In this example we search for a value of the strain along [001] under uniaxial stress. At that value, the volume per atom of AlGa3SbAs3 (Cm) should be 24.05 Å³, give or take 0.02 Å³. We use PBEsol in VASP 6.6.1 for every run. Keep in mind that only a few settings are available. They are -1.6, -0.8, 0, +0.8 and +1.6 %.

At 0 %, the first calculation yields 24.17 Å³. The current value is too high. Here the physics helps, since stretching a crystal usually gives it more volume. The next setting is therefore -1.6 %. It gives 23.97 Å³. The last two runs define a straight line. That line hits the target near -0.96 %. We run at -0.8 %, the nearest setting, and obtain 24.06 Å³. This is within the tolerance. So the search stops here.